Matching a desired longitudinal speed of sound across crystals that contain germanium

The aim is to identify one of 9 crystals that contain germanium with a longitudinal speed of sound of 6.20 km/s, accurate to 0.10 km/s, and SevenNet-0 calculations in SevenNet are carried out candidate by candidate. For each of the candidates, the volume per atom has already been calculated in earlier work, and these values are collected in the table below.

\begin{tabular}{lrr}
\hline
candidate & structure & volume per atom (Å³) \\
\hline
Pd6Si2Ge & P-62c & 14.93 \\
Na2ZnGeO4 & C222\_1 & 14.12 \\
Ni2PdIrGe4 & Pm & 14.97 \\
MgGeO2 & R-3m & 11.12 \\
Ti2NiPtGe2 & P-4m2 & 16.61 \\
Ni4Si3Ge & P2\_1/m & 12.54 \\
Nb2GeO6 & P-3m1 & 11.10 \\
Si7GeC8 & P3m1 & 10.71 \\
Pt2SiGe & P2\_1/m & 16.28 \\
\hline
\end{tabular}

Earlier results for crystals that contain germanium show that those with a larger volume per atom mostly have a lower longitudinal speed of sound, and this trend guided the choice of candidates.

Nb2GeO6 is taken as the first candidate and yields 6.75 km/s. The value lies above the target, which points to a candidate whose volume per atom is larger. For MgGeO2, with 11.12 Å³, the result is 6.31 km/s. As the result exceeds the target, the search turns to a crystal with a larger volume per atom, namely Ni4Si3Ge (12.54 Å³), and obtains 5.60 km/s. In this case the search was unsuccessful. Its guiding rule and the data gathered indicate that the wanted crystal would have a volume per atom between 11.12 Å³ and 12.54 Å³. Because no untested candidate lies within that interval, the search stopped at this point, with MgGeO2's value of 6.31 km/s as the nearest result.